This section looks for a crystal among 12 crystals that contain tungsten whose Debye temperature is 532.65 K, within 20.00 K. Candidates are calculated one after another with PET-OMat-S in UPET. Each candidate's mean nearest-neighbour distance comes from earlier calculations and is shown in the following table.

```
candidate         mean nearest-neighbour distance (Å)
Cu7W (Fm-3m)                                   2.6141
NbCo4W (P-6m2)                                 2.4677
Nb3W5 (R32)                                    2.6531
FeW3 (R-3m)                                    2.6961
Zr2WSi2 (P4/mbm)                               2.5697
Ti4WCN4 (P3m1)                                 2.1389
Hf3W3CN5 (P3m1)                                2.1925
WMo2C3 (Cm)                                    2.1985
Nb5WMo4 (P4/mmm)                               2.8013
WPN (P3m1)                                     1.8480
NbAl10W (P312)                                 2.7718
TiCo3Ni3W (Pmm2)                               2.5119
```

Within crystals that contain tungsten, earlier results point to a lower Debye temperature for those with a larger mean nearest-neighbour distance, in most cases. This serves as a guide in the search.

First in line is Zr2WSi2, with a Debye temperature of 478.30 K. That is too low, so a crystal with a smaller mean nearest-neighbour distance comes next: NbCo4W, with 2.4677 Å. It gives 421.59 K. This does not fit the rule of thumb: the result for NbCo4W is further from the target, showing that mean nearest-neighbour distance alone does not settle it. The search continues. With the result too low, Hf3W3CN5 follows, having a smaller mean nearest-neighbour distance of 2.1925 Å. It gives 426.48 K. With the result too low, WPN follows, having a smaller mean nearest-neighbour distance of 1.8480 Å. It gives 522.41 K. The search ends here, since this crystal meets the target of 532.65 K.